On the ionisation energy of films that contain oxygen and the search for a target value

To identify which of 10 films that contain oxygen has an ionisation energy of 3.986 eV within 0.200 eV, we compute the ionisation energy of individual candidates sequentially with r2SCAN in VASP. The mean nearest-neighbour distance of each candidate, known from earlier calculations, is listed below.

| candidate | crystal structure | film | mean nearest-neighbour distance (Å) |
|---|---|---|---|
| AlInO3(11-20) | R3m | 8.1 Å | 1.8862 |
| RbO(100) | Immm | 4.2 Å | 2.0898 |
| HfSiO4(110) | I4_1/amd | 9.3 Å | 1.7108 |
| Na3In2CoO6(010) | C2/m | 14.1 Å | 2.0892 |
| YNbO4(001) | P2/c | 7.9 Å | 1.9370 |
| MgCd3O4(010) | Amm2 | 8.6 Å | 2.0312 |
| BeO(001) | P4_2/mnm | 8.1 Å | 1.5711 |
| Cs2O(11-20) | R-3m | 14.4 Å | 2.7475 |
| SiO2(010) | Cc | 13.1 Å | 1.5815 |
| NbAlO4(010) | P2_12_12 | 7.4 Å | 1.8617 |

For films that contain oxygen, prior data suggest that the mean nearest-neighbour distance and the ionisation energy move in opposite directions: a larger mean nearest-neighbour distance mostly coincides with a lower ionisation energy. This relation is used to guide the search.

1. The search starts with MgCd3O4(010), which gives 5.419 eV.
2. This result is too high, so a crystal with a larger mean nearest-neighbour distance is chosen next: RbO(100), with a mean nearest-neighbour distance of 2.0898 Å. It gives 1.976 eV.
3. The value lies below the target. The next candidate, Na3In2CoO6(010), has a smaller mean nearest-neighbour distance of 2.0892 Å and gives 4.078 eV.

Its result meets the target of 3.986 eV, so this is the crystal that was looked for.